### A step-by-step screen of crystals that contain cadmium for a wanted refractive index

Our question is which of 14 crystals that contain cadmium has a refractive index of 2.137, allowing a tolerance of 0.070. We calculate the refractive index with PBEsol in VASP 6.6.1, one candidate after another. The table below lists the minimum direct gap of all candidates, taken from calculations done earlier.

| candidate | minimum direct gap (eV) |
|---|---|
| SrCd3F8 (Pm-3m) | 3.45 |
| LiCdF3 (cubic perovskite) | 4.39 |
| CdCN2 (R-3m) | 2.37 |
| CdSi2SnO6 (C2/c) | 3.15 |
| CdS2 (Pa-3) | 1.37 |
| NaCdF3 (cubic perovskite) | 4.37 |
| ZnCdC2O6 (R-3) | 4.04 |
| MgZnCd2S4 (Pm) | 1.64 |
| Cd2P3I (C2/c) | 1.46 |
| CdPbS2 (Pmmn) | 1.39 |
| Mg5CdSe6 (P3m1) | 1.74 |
| CdCN2 (I-42d) | 2.86 |
| ZnAl4CdO8 (F-43m) | 3.20 |
| Mg2ZnCdO4 (P-4m2) | 1.31 |

We can let earlier results guide the search. Among crystals that contain cadmium, those with a larger minimum direct gap have mostly shown a lower refractive index.

1. Our first choice is CdPbS2. Its refractive index turns out to be 3.605.
2. This is too high, so we next try a crystal with a larger minimum direct gap: ZnCdC2O6, whose minimum direct gap is 4.04 eV. It gives 1.857.
3. Estimate by straight line: minimum direct gap ≈ 3.62 eV. Next SrCd3F8 (3.45 eV): 1.645.
4. Contrary to the rule, SrCd3F8 takes us further from the target. Clearly the minimum direct gap alone does not decide the outcome, so we carry on. Since the result is too low, the next candidate should have a smaller minimum direct gap. CdCN2 (R-3m), at 2.37 eV, gives 2.136.

This crystal therefore meets the target of 2.137 within the tolerance, and the search stops after four runs.